### Tuning the band gap of Cd3TeS2 (Cmc2_1) by varying the strain along [100] under uniaxial stress

The question is at which strain along [100] under uniaxial stress the band gap of Cd3TeS2 (Cmc2_1) reaches 0.887 eV, within 0.004 eV. I answered it with PBEsol calculations in VASP. Only 0, +1.2, +2.4 and +3.6 % are available as settings for the runs.

The first run is at 0 % and gives 0.919 eV.

The first result, taken at the outermost setting, exceeded the target. The search can only move one way from there, so +1.2 % followed, giving 0.888 eV. That meets the target within the tolerance, and the search ends there.